Aim: find the pressure at which SrTiO3 (cubic perovskite) has a maximum zone-centre phonon frequency without LO shift of 715 cm⁻¹, within 5 cm⁻¹. Calculations with rigid-ion Morse in LAMMPS 22 Jul 2025. Only the following settings are open for runs: 0, 4, 8, 12 and 16 GPa.

At 0 GPa the first run gives 689 cm⁻¹.

The starting setting was the end of the available range, and its value was too low. The search can move in one direction only. Next: 4 GPa, giving 713 cm⁻¹.

The target was 715 cm⁻¹, and this result is within tolerance. Done.